Goal: find among 8 indium-doped crystals a crystal whose substitution energy is 0.303 eV, within 0.020 eV. Each candidate was calculated separately with PBE+D3(BJ) in CP2K. Values of distance to the site's neighbours for all candidates were available from earlier calculations:

| candidate | crystal structure | defect | mean distance to neighbours (Å) |
|---|---|---|---|
| Cd4TeSe2S | P3m1 | In-doped, cell of 32 atoms | 2.66 |
| Ga3Sb2As | Imm2 | In-doped, cell of 30 atoms | 2.74 |
| Ge | diamond | In-doped, cell of 32 atoms | 2.59 |
| Cd3Se2S | P-3m1 | In-doped, cell of 24 atoms | 2.82 |
| Ge5Sn3 | P3m1 | In-doped, cell of 32 atoms | 2.62 |
| SiGeSn | P3m1 | In-doped, cell of 24 atoms | 2.71 |
| Ga3SbAs2 | I-4m2 | In-doped, cell of 30 atoms | 2.64 |
| GaAlAs2 | P-4m2 | In-doped, cell of 32 atoms | 2.62 |

Among indium-doped crystals, a larger distance to the site's neighbours had mostly gone with a lower substitution energy in earlier results, and we chose candidates accordingly. The search began with In-doped Ga3SbAs2. Its substitution energy was 0.250 eV. Too low. The next candidate, In-doped Ge5Sn3, had a smaller distance to the site's neighbours of 2.62 Å and came out at 0.303 eV. This crystal met 0.303 eV, which ended the search after two runs.